Using SevenNet-l3i5 in SevenNet, we search for the biaxial strain in the (001) plane at which HfTiO4 (Cmmm) has a mean nearest-neighbour distance of 1.997 Å, to within 0.001 Å. Calculations are available only at -1.6, -0.8, 0, +0.8 and +1.6 %.

At 0 %, the first calculation yields 2.004 Å. The value so far is too high. Since stretching a crystal usually moves its atoms apart, the next run used -1.6 %, which gave 1.990 Å. Drawing a straight line through the last two results gives about -0.80 % for the target. At -0.8 %, the nearest setting available, the result is 1.997 Å. This result lies within the tolerance, which ends the search after three runs.

In order of execution, the runs are as follows.

| strain (%) | mean nearest-neighbour distance (Å) |
|---|---|
| 0 | 2.004 |
| -1.6 | 1.990 |
| -0.8 | 1.997 |